### A search among crystals of space group I-4 for a prescribed effective electron mass

The task is to identify which of 13 crystals of space group I-4 has an effective electron mass of 0.18 mₑ, within 0.03 mₑ. The effective electron mass is calculated with r2SCAN in VASP, one candidate at a time. Earlier calculations provide the band gap for every candidate, as given in the following table.

```
candidate    band gap (eV)
Li2HgI4                2.5
BaCaZrHfO6             4.4
Hf2TaAlO8              3.9
AlCdAgHgTe4            0.9
SrMgZrSnO6             4.0
AlGaAg2S4              2.0
Cd5Te4Se               1.1
MgAg2SnSe4             0.7
CaMgInAgSe4            1.7
AlAgSnTe4              0.9
AlGaAg2Se4             1.3
AlGaAg2Te4             1.1
HfSnS4                 1.9
```

Since earlier results for crystals of space group I-4 show a larger effective electron mass mostly where the band gap is larger, the candidates are chosen with this in view. The search begins with AlGaAg2Te4, which gives 0.11 mₑ. As the result falls short of the target, the next candidate should have a larger band gap. AlGaAg2Se4, at 1.3 eV, is chosen and yields 0.13 mₑ. This is too low, so a crystal with a larger band gap is taken next. The choice is CaMgInAgSe4, with a band gap of 1.7 eV, and it gives 0.19 mₑ. This crystal therefore meets the target of 0.18 mₑ, and the search concludes after three runs.